Among 8 crystals that contain lead, I wanted one with a Young's modulus of 83.1 GPa, to within 6.0 GPa. The Young's modulus was calculated with MACE-MPA-0 in MACE 0.3.16 for one candidate at a time. Earlier calculations already give the volume per atom for all candidates. Here they are:

\begin{tabular}{lrr}
\hline
candidate & structure & volume per atom (Å³) \\
\hline
SrHf2PbO6 & Pmm2 & 14.43 \\
Si3PbC4 & P3m1 & 12.41 \\
GeSn2Pb2 & R3m & 35.65 \\
GePb3C2 & C222\_1 & 22.72 \\
PbSb2O6 & R-3m & 13.55 \\
BaTa2PbO6 & P4/mmm & 13.97 \\
Mg2Pb & antifluorite & 27.54 \\
MgZnPb2Sb4 & I-4 & 34.86 \\
\hline
\end{tabular}

I chose the next candidate using a trend from earlier results for crystals that contain lead: where the volume per atom is larger, the Young's modulus is mostly lower.

First candidate: MgZnPb2Sb4, with 24.9 GPa. Too low. I moved to GePb3C2, whose volume per atom is smaller at 22.72 Å³, and got 63.6 GPa. By a straight line through the two latest results, the target lies near a volume per atom of 16.60 Å³. So next is SrHf2PbO6, at 14.43 Å³: 180.6 GPa. After three runs, the search ends without a match. Going by the results so far and the rule I used to pick candidates, the crystal I am after should have a volume per atom between 14.43 Å³ and 22.72 Å³, but none of the untried candidates falls in that range. The closest I got was GePb3C2, at 63.6 GPa.